Searching crystals that contain silver for a crystal of given formation energy

Out of 13 crystals that contain silver, which has a formation energy of -0.6531 eV/atom, within 0.0400 eV/atom? I computed candidates one after another with HSE06 in VASP.

Previous calculations provide the mean nearest-neighbour distance for each candidate, listed below.

| candidate | structure | mean nearest-neighbour distance (Å) |
|---|---|---|
| AlAgHg2Te4 | I-42m | 2.7083 |
| AlCd2AgTe4 | I-42m | 2.7075 |
| Mg2GaAgS4 | I-42m | 2.3613 |
| Zn4AlGaAg2Se8 | Amm2 | 2.4523 |
| AlCd2AgS4 | I-42m | 2.3725 |
| CuAg3Sb4S8 | Pm | 2.4416 |
| TaAgO3 | R-3c | 2.0848 |
| GaCd2AgS4 | I-42m | 2.3910 |
| TaCuAg2Te4 | P-42m | 2.6473 |
| AlAgSeS | I2_12_12_1 | 2.3777 |
| AlAgSe2 | P3m1 | 2.5485 |
| GaInAg2O4 | P2/m | 2.0486 |
| AgAsSe2 | R3m | 2.7367 |

For crystals that contain silver, previous calculations show mean nearest-neighbour distance and formation energy mostly rising together: a larger mean nearest-neighbour distance, a higher formation energy. The choice follows from that. First up: AlAgHg2Te4, giving -0.3886 eV/atom. Above the target. A smaller mean nearest-neighbour distance is tried with AlAgSe2 (2.5485 Å), which gives -0.6776 eV/atom. It matches -0.6531 eV/atom, which ends the search after two runs.